Among 9 crystals that contain barium, we look for one whose Debye temperature equals 477 K within 10 K. VASP calculates the Debye temperature at the r2SCAN level for one candidate at a time. The table below lists the volume per atom of each candidate from earlier calculations.

| candidate | volume per atom (Å³) |
|---|---|
| BaAl2 (cubic Laves) | 25.58 |
| BaSi2 (P4_332) | 25.47 |
| Ba2Si (antifluorite) | 43.19 |
| Ba2TiMoO6 (Fm-3m) | 13.00 |
| Ba2NbAlO6 (Fm-3m) | 12.67 |
| BaAlGa (P-6m2) | 29.98 |
| Ba2MnMoO6 (Fm-3m) | 13.72 |
| BaGeO3 (cubic perovskite) | 12.05 |
| BaTaPO2 (P4/mmm) | 17.20 |

For crystals that contain barium, earlier results link a larger volume per atom to a lower Debye temperature in most cases, and the search follows this trend.

The first calculation, for BaAlGa, returns a Debye temperature of 272 K. To raise the value, we pick a crystal with a smaller volume per atom, Ba2MnMoO6 at 13.72 Å³. It gives 455 K. Below target. Next comes BaGeO3, with a smaller volume per atom (12.05 Å³), and the result is 596 K. Too high. The next choice is Ba2TiMoO6, with a larger volume per atom of 13.00 Å³, and it returns 570 K. The search ends without a match. The results so far and the search rule put the wanted crystal at a volume per atom between 13.00 Å³ and 13.72 Å³, but no untried candidate falls in that range. The closest result belongs to Ba2MnMoO6, at 455 K.